This search looked for the biaxial strain in the (10-10) plane that gave NiAs (NiAs type) a Fermi velocity of 5.15 ×10⁵ m/s, within 0.01 ×10⁵ m/s. The Fermi velocity was calculated with PBE, using CP2K. We were able to run the calculations at -1, 0, +1 and +2 % and at no other settings.

The first setting tried was 0 %, and the result was 5.10 ×10⁵ m/s. The value was below the target. Since one run could not show the direction, a second run was made at +2 %, which gave 5.20 ×10⁵ m/s. A straight line through the last two runs reached the target at about +1.0 %. The nearest available setting was +1 %, which gave 5.15 ×10⁵ m/s. The result was within the tolerance, and the search ended here after three runs.

Every calculation mentioned so far is shown in the table below, listed in the order in which it was run.

\begin{tabular}{lr}
\hline
strain (\%) & mean Fermi velocity (×10⁵ m/s) \\
\hline
0 & 5.10 \\
2 & 5.20 \\
1 & 5.15 \\
\hline
\end{tabular}